The question is at which biaxial strain in the (111) plane the Fermi velocity of Mo (bcc) reaches 8.37 ×10⁵ m/s, within 0.01 ×10⁵ m/s. Calculations with r2SCAN in GPAW 26.7.0 are used to answer it. No settings other than -2.25, -1.5, -0.75 and 0 % can be run.

The search begins at -2.25 %, which yields 8.49 ×10⁵ m/s.
The opening run, at an outermost setting, returned a value above the target. All remaining candidates lie on one side of it. The search continues with -1.5 %, which gives 8.42 ×10⁵ m/s.
A linear estimate from the last two results points to about -0.96 %. The closest setting that can be used is -0.75 %. It yields 8.37 ×10⁵ m/s.
The target of 8.37 ×10⁵ m/s is thus met within the tolerance. The search ends after three runs.